I want to find, among 13 films with (110) faces, one with an ionisation energy of 5.715 eV, within 0.080 eV. I compute the candidates one after another with PBEsol in VASP 6.6.1. For each candidate the band gap is available from earlier calculations and is listed here.

| candidate | crystal structure | film | band gap (eV) |
|---|---|---|---|
| CaTe(110) | rock salt | 6.7 Å | 0.92 |
| MgZnSe2(110) | I-42d | 8.2 Å | 2.33 |
| TiPtGe(110) | half-Heusler | 12.5 Å | 0.17 |
| TiRhAs(110) | half-Heusler | 4.1 Å | 0.22 |
| Pb5Se4S(110) | I4/mmm | 12.1 Å | 0.84 |
| Na2BrCl(110) | P4/mmm | 5.8 Å | 4.71 |
| SiC(110) | zinc blende | 4.6 Å, H-capped | 2.55 |
| MgSiN2(110) | I-42d | 6.5 Å | 2.36 |
| ZnTe(110) | zinc blende | 4.3 Å | 2.31 |
| Zn5Se2S3(110) | – | 10 Å, Se at the surface | 2.10 |
| C(110) | diamond | 5.0 Å, H-capped | 2.36 |
| AlN(110) | zinc blende | 13.9 Å | 2.64 |
| Ga2InAs3(110) | Cmc2_1 | 8.0 Å | 1.30 |

Among films with (110) faces, a larger band gap has mostly gone with a higher ionisation energy in earlier results. I let this guide my choice. My first calculation is for TiRhAs(110). It gives 4.189 eV. Too low. The next candidate has a larger band gap: ZnTe(110) (2.31 eV). The result is 5.347 eV. I estimate with a straight line through the last two results that the target lies at a band gap of about 2.97 eV. The nearest remaining candidate, AlN(110) (2.64 eV), gives 5.687 eV. That matches the target of 5.715 eV within the tolerance, and I stop after three runs.